Which of 13 crystals of two elements has a minimum direct gap of 3.561 eV, within 0.200 eV? The minimum direct gap was calculated for one candidate at a time with PBEsol in Quantum ESPRESSO. The geometries were taken from an earlier relaxation performed with LDA. The known mean atomic masses of the candidates are as follows.

```
candidate    structure  mean atomic mass (u)
ZnS        zinc blende                  48.7
MgTe       zinc blende                  76.0
MgO        zinc blende                  20.2
SiO2            C222_1                  20.0
GeO2            rutile                  34.9
Si9Ge              R3m                  32.5
Ga2O3             C2/m                  37.5
TiO2          P4_2/mnm                  26.6
SiO2              Ima2                  20.0
GeO2            P3_121                  34.9
MoSn2           P6_222                 111.1
Ta2O5             Pbam                  63.1
SiC           wurtzite                  20.0
```

For crystals of two elements, earlier results indicate that the minimum direct gap is mostly smaller where the mean atomic mass is higher. The choice of candidates follows this tendency. The search begins with MoSn2, which gives 0.339 eV. As the result falls short of the target, the search moves to a lower mean atomic mass. The next candidate, Ta2O5 (63.1 u), yields 3.033 eV. The last two results define a straight line. It reaches the target at a mean atomic mass of about 53.7 u. Among those left, ZnS is closest, at 48.7 u, and gives 2.207 eV. With ZnS, the result departed from the target despite the rule of thumb. Other factors besides the mean atomic mass evidently play a part, and the search goes on. The next candidate is TiO2, selected for its lower mean atomic mass of 26.6 u, since the previous value was too low. Its result is 1.913 eV. Contrary to the rule of thumb, the result for TiO2 moved away from the target, so the mean atomic mass is evidently not the only factor. The search continues. To raise the result, a candidate with a lower mean atomic mass is needed. SiO2 (C222_1), at 20.0 u, gives 5.688 eV. Linear estimate from the last two points: target at a mean atomic mass of about 23.7 u. Closest remaining candidate: MgO, at 20.2 u. Result: 3.695 eV. This crystal meets the target within the tolerance and is the one sought.